Finding the pressure at which HfTi2GeO8 (P422) reaches a set volume per atom

At which pressure does the volume per atom of HfTi2GeO8 (P422) reach 9.68 Å³, within 0.04 Å³? PET-OMat-S calculations in UPET answer this. Calculations are available only at 0, 5, 10, 15 and 20 GPa.

A first calculation at 15 GPa returns 9.50 Å³.

The value so far is too low. Since pressure lowers the volume per atom, the next run uses 10 GPa, which gives 9.69 Å³. That result meets the target of 9.68 Å³ within the tolerance. The search stops after two runs.